For Ga3AsN2 (P3m1), the biaxial strain in the (0001) plane is varied until the strain normal to the plane comes to 0.268 % within 0.060 %, with each run calculated by PBEsol in Quantum ESPRESSO. We can run the calculations at -1, -0.5, +0.5 and +1 %, and at no other settings.

The first run, at +1 %, gives -0.567 %. Our value at this stage is too low, and a crystal that is stretched in a plane usually gets thinner across it. The next setting is therefore +0.5 %, with a result of -0.291 %. A straight line through the last two runs reaches the target at about -0.51 %. The nearest available setting is -0.5 %, which gives 0.303 %. Here the result falls within the tolerance around the target 0.268 %, and the search ends.